The task is to pick out, from 13 crystals that contain zinc, a crystal whose effective hole mass is 0.766 mₑ within 0.040 mₑ. Candidates are run one after another with r2SCAN in VASP.

Previously calculated band gap per candidate:

| candidate | band gap (eV) |
|---|---|
| Mg3Zn3As4 (P-42m) | 0.394 |
| Zn4CdS5 (P3m1) | 1.949 |
| Mg2ZnCd2Te5 (R3m) | 1.553 |
| Na6ZnSe2S2 (Cmc2_1) | 2.460 |
| Zn7Hg2Te6S3 (Cm) | 0.365 |
| ZnCd5Te3Se3 (Cm) | 0.835 |
| Ca2ZnAs2 (I4/mmm) | 0.534 |
| ZnCd3Si2Ge2O12 (P1) | 2.772 |
| ZnPbS2 (P-4m2) | 0.897 |
| Mg2ZnCd3Te2Se4 (Cm) | 1.317 |
| ZnCd3Te3Se (Amm2) | 1.082 |
| Mg3Zn2O5 (R-3m) | 3.639 |
| Na6ZnS4 (P6_3mc) | 2.769 |

Past results for crystals that contain zinc: where the band gap is larger, the effective hole mass is mostly larger too. Choosing candidates on that basis. First candidate: Mg3Zn2O5, effective hole mass 1.128 mₑ. Going to a smaller band gap because the value is too high: ZnCd3Si2Ge2O12, band gap 2.772 eV, result 1.747 mₑ. Against the rule of thumb, ZnCd3Si2Ge2O12 ends up further from the target. Evidently the band gap alone does not decide it. Continuing the search. Result above target. Next candidate Ca2ZnAs2, whose band gap of 0.534 eV is smaller. It gives 0.375 mₑ. A straight line through the last two results puts the target at a band gap of about 1.172 eV. Nearest of those left is ZnCd3Te3Se, at 1.082 eV, and it gives 0.223 mₑ. The result for ZnCd3Te3Se runs counter to the rule and away from the target, which shows the band gap is not all that matters. The search goes on. Going to a larger band gap because the value is too low: Na6ZnSe2S2, band gap 2.460 eV, result 0.749 mₑ. Match found: this is the crystal that was looked for. Search closed.